The question here is at which thickness of a film with (11-20) faces the surface energy of Si3C (P3m1) reaches 1.05 J/m², within 0.02 J/m². Calculations with PBEsol in VASP are used to answer it. Calculations are available only at the following settings: 5.1, 6.7, 8.4 and 10.1 Å.

The search opens with a run at 6.7 Å, which gives 0.80 J/m². The value is below the target, but a single run does not show the direction, so we try 8.4 Å next and obtain 0.73 J/m². The last step went the wrong way, so we go to the other side, to 5.1 Å, which gives 1.05 J/m². With that, the target is met within the tolerance, and the search ends.